**Tuning the mean nearest-neighbour distance of SnC (zinc blende) by biaxial strain in the (001) plane**

The aim was to find the biaxial strain in the (001) plane at which SnC (zinc blende) attained a mean nearest-neighbour distance of 2.1663 Å within 0.0020 Å. Calculations were performed with PBEsol in GPAW. Only the settings -1.5, 0, +1.5 and +3 % were available for the calculations.

A first calculation was performed at 0 % and yielded 2.1769 Å.

The value obtained so far was too high. Since stretching a crystal usually moves its atoms apart, the search moved to -1.5 %, which gave 2.1653 Å. The target of 2.1663 Å was thus met within the tolerance, and no further runs were made.